Finding the share of Pt replaced by Pd at which the volume per atom of PtGe (Pnma) is 15.811 Å³, within 0.020 Å³, took several PBEsol calculations in GPAW 26.7.0, which I describe below. Bear in mind that the calculations can be set up at 0, 25, 50, 75 and 100 % and at no other settings.

The first setting was 25 %, with a result of 16.096 Å³. The value was too high. A single run says nothing about the direction, so the second run went to 50 %, where the result was 16.008 Å³. Going on in the same direction, to 75 %, seemed the natural next step, since the last one had not gone far enough. The result there was 15.917 Å³. This was in the right direction but still short, so I continued to 100 % and got 15.820 Å³. Since this lies within the tolerance, the search was complete after four runs.